At what thickness of a film with (11-20) faces does CdS (wurtzite) reach a band gap of 1.86 eV, within 0.03 eV? I addressed this with a series of PBEsol calculations in GPAW 26.7.0. Calculations can be carried out only at the following settings: 4.1, 6.2, 8.3 and 10.3 Å.

I started the search at 6.2 Å, which gave 2.01 eV. With the result above the target and no direction yet known, I tried 4.1 Å next, which gave 2.33 eV.

The change was in the wrong direction. Switching to 10.3 Å, on the other side, gave 1.71 eV. Because the target lies between what I obtained at 6.2 Å and at 10.3 Å, the intermediate setting 8.3 Å came next, giving 1.84 eV. This is close enough to 1.86 eV to fall within the tolerance, so no further runs were needed.